**Finding the right share of Zn replaced by Cd for a target mean nearest-neighbour distance in Zn4SeS3 (Amm2)**

My question here is simple: what share of Zn replaced by Cd brings the mean nearest-neighbour distance of Zn4SeS3 (Amm2) to 2.585 Å, give or take 0.010 Å? To find out, I ran PBE calculations in the unnamed plane-wave code. I could only run the calculations at 0, 25, 50, 75 and 100 %, so the answer has to come from those settings.

My first run, at 0 %, gives 2.371 Å.
Because I had started at an extreme setting and fallen short, there was only one direction left to go. I moved to 25 % and obtained 2.413 Å.
Right direction, not far enough. The next run, at 75 %, gives 2.477 Å.
That step went the right way but not far enough, so I went further, to 100 %. It gives 2.580 Å.
This is within the tolerance, so the search is over.